# What biaxial strain in the (010) plane gives W3MoSe8 (Imm2) the band gap we are after

Calculations with GFN1-xTB, run in tblite 0.8.0, are used to find the biaxial strain in the (010) plane that brings the band gap of W3MoSe8 (Imm2) to 1.363 eV, allowing 0.020 eV either way. Each structure had first been relaxed with PBE+D3(BJ), a separate method from that used for the calculations themselves. The calculations can only be run at a fixed set of settings, however: -4.5, -3, -1.5 and 0 %.

At 0 %, the starting point, the result is 1.496 eV.

The search began at an extreme setting, and the result came out too high. That leaves settings on one side only. Trying -1.5 % next gives 1.377 eV.

This falls within the tolerance of the target, and the search ends after two runs.